The runs below search 15 crystals that contain beryllium for one with an effective hole mass of 0.19 mₑ, within 0.02 mₑ. Candidates are taken in turn, and each is calculated with r2SCAN in the unnamed plane-wave code.

For each candidate, the band gap is already available from earlier calculations and is collected in the table that follows.

| candidate | band gap (eV) |
|---|---|
| Zn3Be3TeSe5 (Cm) | 2.5 |
| Be3CdSeS3 (R3m) | 1.4 |
| MgBe3Te2S2 (R3m) | 2.1 |
| BeCdHgSe3 (P3m1) | 0.6 |
| Zn3Be3Te4Se2 (P1) | 2.4 |
| Na2BeSnS4 (I-4) | 2.9 |
| ZnBeS2 (Pmc2_1) | 3.7 |
| SrBeO2 (Cmcm) | 4.2 |
| BeS (zinc blende) | 3.6 |
| BeCd4Te4Se (R3m) | 1.0 |
| BeCd2Se2S (I-4m2) | 1.7 |
| Zn3Be2Te3Se2 (R3m) | 1.4 |
| BeAg2SnSe4 (I-4) | 0.9 |
| Li2BeSnS4 (I-4) | 3.0 |
| BeCdSi2As4 (I-4) | 1.4 |

The choice of candidates followed a trend seen in earlier results for crystals that contain beryllium, where a larger band gap mostly comes with a larger effective hole mass.

For Na2BeSnS4, the first crystal tried, the result is 0.68 mₑ. The result is too high. A crystal with a smaller band gap is chosen next, namely BeCd4Te4Se, with 1.0 eV, and the calculation gives 0.25 mₑ. From a straight line through the previous two points, the target should correspond to a band gap of about 0.7 eV. The candidate nearest to this is BeCdHgSe3, with 0.6 eV, which gives 0.20 mₑ. With this the search ended, since this crystal meets the target of 0.19 mₑ, after three runs in total.